The aim of this experiment is to find the biaxial strain in the (001) plane at which Zn2SeS (P-4m2) has a phonon-limited electron mobility at 300 K normal to the strained plane of 512 cm²/(V s), with a tolerance of 3 cm²/(V s). The runs use PBEsol in Quantum ESPRESSO. The mobility also draws on other calculations: HSE06 bands from VASP, and GGA electron–phonon couplings from Quantum ESPRESSO. The possible settings for a run are limited to 0, +1.5, +3 and +4.5 %, so the answer has to be found among these values.

At 0 %, the starting point, the calculation gives 547 cm²/(V s). The value obtained at the extreme setting used first is too high. This leaves only the settings on one side to be examined, beginning with +1.5 %, for which the calculation gives 528 cm²/(V s).

Assuming a straight-line dependence through the last two runs, the target would be met at about +2.8 %. At +3 %, the nearest available setting, the result is 520 cm²/(V s). A linear estimate from the last two points puts the target near +4.5 %, so the run is made at +4.5 %, the closest setting available, and gives 503 cm²/(V s). No available setting meets the target. The neighbouring settings +3 % and +4.5 % give results on either side of 512 cm²/(V s), yet both fall outside the tolerance. Of the two, +3 % comes closest at 520 cm²/(V s), and linear interpolation places the target at about +3.7 %.